**Screening crystals of space group P-43m for a target band gap**

This search covers 12 crystals of space group P-43m. The target band gap is 4.056 eV, within 0.100 eV. Candidates are calculated one after the other with TASK in GPAW 26.7.0. Before these calculations, the structures had been relaxed with r2SCAN.

Known mean atomic mass of the candidates:

| candidate | mean atomic mass (u) |
|---|---|
| Cd4Se3S | 89.8 |
| ZnBe3Se4 | 51.0 |
| In4AsP3 | 78.4 |
| Zn3BeSe4 | 65.1 |
| In4BiP3 | 95.1 |
| Ga4SbP3 | 61.7 |
| Zr3HfSe8 | 90.3 |
| Hg4Se3S | 133.9 |
| Zn4Se3S | 66.3 |
| Zr3HfS8 | 59.1 |
| Zn3BeTe4 | 89.4 |
| Ga4BiP3 | 72.6 |

The choice uses a trend seen before in crystals of space group P-43m. Crystals of this kind with a higher mean atomic mass mostly have a smaller band gap.

Run 1 is for In4BiP3. It gives 0.470 eV.

Below the target. Next candidate: ZnBe3Se4, with a lower mean atomic mass of 51.0 u. Result: 4.046 eV.

It matches 4.056 eV within the tolerance. The search ends with this crystal.